Calculations with PBE in CP2K were run one candidate at a time to find which of 9 films that contain silicon gives a net spin moment per atom of 0.043 μB within 0.010 μB. Values of density of states near the Fermi level for all candidates, taken from previous calculations, were as follows.

| candidate | crystal structure | film | DOS within 0.2 eV of the Fermi level (states/eV per atom) |
|---|---|---|---|
| CoMoSi(110) | half-Heusler | 3.9 Å | 1.100 |
| CoNiSi2(110) | Pmm2 | 6.6 Å | 0.605 |
| Ti5Al3Si2(110) | – | 10 Å, Si at the surface | 0.824 |
| Fe2SiGe(001) | P2_1 | 9.2 Å | 0.692 |
| CoRuSi2(100) | P2_1 | 13.8 Å | 0.461 |
| FeSi2(111) | fluorite | 15.6 Å | 0.877 |
| VNi2RuSi4(110) | – | 8 Å, V at the surface | 0.446 |
| NbMnSi2Ge2(100) | – | 8 Å, Si at the surface | 0.583 |
| Co3Ir2Si5(110) | – | 10 Å, Ir at the surface | 0.405 |

The candidates were ordered using a trend found in earlier results for films that contain silicon: those with a higher density of states near the Fermi level mostly had a smaller net spin moment per atom.

1. The initial candidate, Fe2SiGe(001), yielded a net spin moment per atom of 0.843 μB.
2. With the result too high, the search moved to a higher density of states near the Fermi level: FeSi2(111) (0.877 states/eV per atom), which gave 0.000 μB.
3. Drawing a straight line through the last two points gave a density of states near the Fermi level of about 0.868 states/eV per atom. Ti5Al3Si2(110), with 0.824 states/eV per atom, was nearest among those left and yielded 0.043 μB.

This crystal fulfilled the target, 0.043 μB, and the search ended after three runs.